Finding the thickness of a film with (010) faces at which NiCu5 (Cmmm) reaches a set mean nearest-neighbour distance

This search finds the thickness of a film with (010) faces that gives NiCu5 (Cmmm) a mean nearest-neighbour distance of 2.4805 Å, within 0.0010 Å. Each run is a PBEsol calculation in Quantum ESPRESSO 7.5. Calculations are available only at 5.3, 10.6, 15.9 and 21.2 Å.

The search starts at 21.2 Å, which gives 2.4837 Å. The opening run, at an extreme setting, gave too high a value. That leaves settings on a single side. Next is 10.6 Å, with a result of 2.4704 Å.

The results at 10.6 Å and 21.2 Å bracket the target. A run at 15.9 Å gives 2.4798 Å. The result lies close enough to 2.4805 Å, within the tolerance, and the search is complete.